Finding the shear strain between [110] and [001] that gives CdTe (zinc blende) a chosen mean nearest-neighbour distance

For CdTe (zinc blende), we look for the shear strain between [110] and [001] at which the mean nearest-neighbour distance comes to 2.798 Å, within 0.002 Å. Each run is a calculation with Stillinger-Weber in LAMMPS. Calculations are available only at the following settings: 0, +1.5, +3 and +4.5 %.

At 0 %, the first calculation gives 2.817 Å. Since the first run already sat at one end of the range of settings and its value was too high, the remaining candidates all lie on one side of it. Of these, +1.5 % comes next, and it gives 2.809 Å.

A straight line through the last two runs reaches the target at about +3.6 %. The nearest available setting is +3 %, which gives 2.801 Å. Since the last step helped but did not go far enough, the next run is at +4.5 %. It gives 2.793 Å. Since +3 % and +4.5 % are adjacent settings and their results bracket 2.798 Å without either being close enough, no setting satisfies the target. The best we can do is +3 %, which gives 2.801 Å. A straight line through the two results crosses the target near +3.6 %.